Which of the 13 films that contain selenium has an electron affinity of 4.3 eV, to within 0.1 eV? The electron affinity is calculated for one candidate at a time with r2SCAN in GPAW.

The band gap of each candidate is known from earlier calculations and is listed below.

```
candidate          crystal structure    film  band gap (eV)
Sr2SeS(110)                   P4/mmm   9.3 Å           2.93
SnPb2Te2Se(11-20)              P-3m1   4.4 Å           1.29
Zn4SeS3(11-20)                  P3m1   9.6 Å           2.88
Cd4TeSeS2(010)                    Cm   8.6 Å           1.95
Na2Se(110)              antifluorite   9.7 Å           2.59
InAgSe2(110)                   I-42d   4.3 Å           2.23
ZnCdTeSe(11-20)                  R3m   8.6 Å           1.91
ZnCdSe2(010)                  Pmc2_1   7.2 Å           2.03
CdHgSeS(11-20)                   R3m   6.5 Å           1.52
MgHgSe2(11-20)                   R3m  10.7 Å           1.54
Hg2TeSe(11-20)                   R3m   4.6 Å           1.49
Pb3Se2S(001)                    Immm  12.8 Å           1.19
MgCd2Te2Se(11-20)               P3m1   6.7 Å           2.25
```

For films that contain selenium, earlier calculations indicate that a smaller electron affinity mostly accompanies a larger band gap. The candidates are ranked accordingly.

1. First, Cd4TeSeS2(010) is calculated, giving 4.0 eV.
2. The result lies below the target. We therefore move to a smaller band gap and try MgHgSe2(11-20) (1.54 eV), which gives 4.4 eV.

This crystal meets the target of 4.3 eV, which concludes the search after two runs.